This entry seeks the shear strain between [100] and [010] at which WP2 (Cmc2_1) has a mean nearest-neighbour distance of 2.2612 Å. A deviation of 0.0005 Å is accepted. The runs use PBEsol in VASP 6.6.1. Each run must use one of the settings 0, +1.12, +2.25 and +3.38 %.

A first calculation at 0 % yields 2.2651 Å. The opening run used the extreme setting at one end. Its value lay above the target. The remaining candidates all lie on one side of it. Of these, +1.12 % comes next. It yields 2.2625 Å. The trend is right but incomplete. The run at +2.25 %, further along, gives 2.2598 Å. The results for +1.12 % and +2.25 % straddle 2.2612 Å. The two settings are neighbours, so no setting lies between them. Neither result is close enough. The closest setting is +1.12 %, with a value of 2.2625 Å. The target would be reached at about +1.7 % on a straight line.